Searching among crystals that contain tin for a given band gap

There are 9 crystals that contain tin to choose from. We want one whose band gap is 0.6 eV, within 0.1 eV, and we calculate one candidate at a time with LAK in VASP 6.6.1. A different method, PBE, was used to relax the structures first.

The mean atomic mass is already known for every candidate. It is listed below.

```json
[
  {"candidate": "ZrHf2SnSe8", "structure": "P1", "mean atomic mass (u)": 99.9},
  {"candidate": "Si2Ge3SnN8", "structure": "Pm", "mean atomic mass (u)": 36.1},
  {"candidate": "SnSb2P2I2", "structure": "R3m", "mean atomic mass (u)": 96.9},
  {"candidate": "SiSn3O8", "structure": "C2", "mean atomic mass (u)": 42.7},
  {"candidate": "HfSiGe3SnN8", "structure": "Pm", "mean atomic mass (u)": 46.8},
  {"candidate": "SnS", "structure": "Pnma", "mean atomic mass (u)": 75.4},
  {"candidate": "Si5SnC6", "structure": "P3m1", "mean atomic mass (u)": 27.6},
  {"candidate": "SnPbTeSe", "structure": "R3m", "mean atomic mass (u)": 133.1},
  {"candidate": "ZrSnPb2O6", "structure": "R3m", "mean atomic mass (u)": 72.0}
]
```

Earlier results for crystals that contain tin show that those with a higher mean atomic mass mostly have a smaller band gap. We use this to guide the choice. Our first calculation is for ZrSnPb2O6. The band gap is 3.6 eV. The value is above the target. We therefore choose SnPbTeSe, which has a higher mean atomic mass of 133.1 u, and obtain 0.6 eV. That value is near enough to the target, and we stop here with this crystal.